**The pressure at which BAs (zinc blende) reaches the wanted maximum zone-centre phonon frequency without LO shift**

Our aim was to tune the pressure until the maximum zone-centre phonon frequency without LO shift of BAs (zinc blende) came within 2.0 cm⁻¹ of 716.0 cm⁻¹. All runs were done in Quantum ESPRESSO with PBEsol. The runs were limited to 0, 2.5, 5, 7.5 and 10 GPa, so no other settings were available to us.

The first run, at 0 GPa, gives 692.6 cm⁻¹.

The value from the first run, at the extreme setting, was too low. With only one direction left to go, we moved on to 5 GPa. This run gave 716.2 cm⁻¹. That is within the tolerance, so the search stops here.